The question was which of 13 crystals of two elements comes to a minimum direct gap of 2.8 eV, within 0.2 eV. I calculated the minimum direct gap one candidate at a time with B3LYP in VASP. The geometries come from an earlier relaxation with PBE, not from these calculations.

I started from the known mean atomic mass of each candidate, listed in the table below.

```
candidate	structure	mean atomic mass (u)
MgS	rock salt	28.18
AlN	P6_3/mmc	20.49
ZnTe	zinc blende	96.49
InP	zinc blende	72.90
Ag2O	Pn-3m	77.25
TiO2	I4_1/amd	26.62
ZrO2	P4_2/nmc	41.07
YN	P6_3/mmc	51.46
GaSb	wurtzite	95.74
AlN	wurtzite	20.49
MgO	rock salt	20.15
RbI	CsCl type	106.18
SiO2	P3_221	20.03
```

For crystals of two elements, earlier results show the mean atomic mass and minimum direct gap mostly move in opposite directions: where the mean atomic mass is higher, the minimum direct gap is mostly smaller. That guided the choice. To begin with I took ZrO2, which gave 6.1 eV. That is too high, so next I took a crystal with a higher mean atomic mass: GaSb, whose mean atomic mass is 95.74 u. It gave 0.3 eV. From a straight line through the last two results I estimated a mean atomic mass of about 72.18 u, and InP, at 72.90 u, was the closest one still untried. Its result was 1.5 eV. A straight line through the last two results puts the target at a mean atomic mass of about 48.16 u. Of the crystals left, YN comes nearest, at 51.46 u, and it gave 2.5 eV. We have now finished four runs without finding a suitable crystal. Taken together, the search rule and the results suggest a mean atomic mass somewhere between 41.07 u and 51.46 u, with 2.8 eV as the value we were after, but there is no candidate left to try in that range. For reference, the closest value came from YN, which gave 2.5 eV.